**Target change in volume per atom among point defects in crystals that contain tungsten**

Target: change in volume per atom of −1.47 % (tolerance 0.20 %). Candidates: 11 point defects in crystals that contain tungsten. Method: PBE+D3(BJ), VASP, one candidate per run.

For each candidate, the distance to the site's neighbours from earlier calculations is listed below.

| candidate | crystal structure | defect | mean distance to neighbours (Å) |
|---|---|---|---|
| W2Mo2SeS7 | P3m1 | 25% V | 2.40 |
| WMoSeS3 | P3m1 | Cl-doped, cell of 36 atoms | 2.53 |
| VWTe2S2 | P-6m2 | In-doped, cell of 24 atoms | 2.87 |
| TaW3Se4S4 | P3m1 | In-doped, cell of 36 atoms | 2.68 |
| NbWSe2S2 | P-6m2 | 12.5% P | 2.45 |
| WMoSe3S | P3m1 | Sb-doped, cell of 36 atoms | 2.67 |
| WMo2S6 | Cm | V-doped, cell of 27 atoms | 2.35 |
| W4Te3Se5 | P3m1 | 20% P | 2.40 |
| NbWTeS3 | P3m1 | Sb-doped, cell of 24 atoms | 2.48 |
| WMoTeS3 | P3m1 | Sb-doped, −1.5% biaxial strain in the (0001) plane, cell of 24 atoms | 2.78 |
| NbW3S8 | P-6m2 | Se-doped, cell of 36 atoms | 2.54 |

For point defects in crystals that contain tungsten, earlier results indicate that the change in volume per atom is mostly larger where the distance to the site's neighbours is larger. Candidates are selected accordingly. Se-doped NbW3S8 is calculated first. Result: 0.62 %. The result exceeds the target. The next choice, V-doped WMo2S6, has a smaller distance to the site's neighbours of 2.35 Å and gives −1.53 %. With −1.53 %, V-doped WMo2S6 meets the target of −1.47 % after two runs.